# The maximum zone-centre phonon frequency without LO shift of AlSb (zinc blende) as a function of biaxial strain in the (110) plane

For AlSb (zinc blende), we need the biaxial strain in the (110) plane at which its maximum zone-centre phonon frequency without LO shift comes to 321.1 cm⁻¹ within 0.7 cm⁻¹. We find it with PBEsol runs in VASP 6.6.1. Runs can only be done at -1.5, -0.75, 0, +0.75 and +1.5 %.

At 0 %, the first result is 312.1 cm⁻¹.
The value is below the target. With only one point, the direction is unclear, so we try -0.75 % and get 316.7 cm⁻¹.
Next, a linear estimate: about -1.47 %. The nearest available setting is -1.5 %, and it gives 321.2 cm⁻¹.
That is close enough to the target of 321.1 cm⁻¹, and the search stops here.